Among 11 crystals that contain gallium, one with a volume per atom of 22.53 Å³ is sought, within 0.50 Å³. The volume per atom comes from PET-OMAD-S runs in UPET 0.3.1, one candidate after the other. Each candidate's mean atomic mass, known beforehand, is given below.

```
candidate             mean atomic mass (u)
ScAl3Ga2N6 (P3m1)                       29
TiGa2Ag (P4/mmm)                        74
Ga3AsP2 (P-4m2)                         58
ZnGaCu (Pmmm)                           66
Sr2GaSbO6 (Fm-3m)                       46
GaInN2 (I-42d)                          53
AlGa2InSb2As2 (Pm)                      84
Ga3BP4 (P-43m)                          43
Sc3GaN4 (C2/m)                          33
GaAg2BSeS3 (P1)                         59
GaCuC (half-Heusler)                    48
```

In earlier results for crystals that contain gallium, mean atomic mass and volume per atom mostly rise together. A candidate with a higher mean atomic mass is therefore expected to have a larger volume per atom. First: Sr2GaSbO6. Result: 12.24 Å³. That is too low, so the next candidate has a higher mean atomic mass: AlGa2InSb2As2, at 84 u. It gives 26.97 Å³. By a straight line through the two latest results, the target lies near a mean atomic mass of 73 u. TiGa2Ag, at 74 u, is nearest and gives 15.57 Å³. The search for 22.53 Å³ ends without a match. Results so far and the search rule point to a mean atomic mass between 74 u and 84 u. None of the remaining candidates lies there. Of all three runs, the one for AlGa2InSb2As2 came closest, at 26.97 Å³.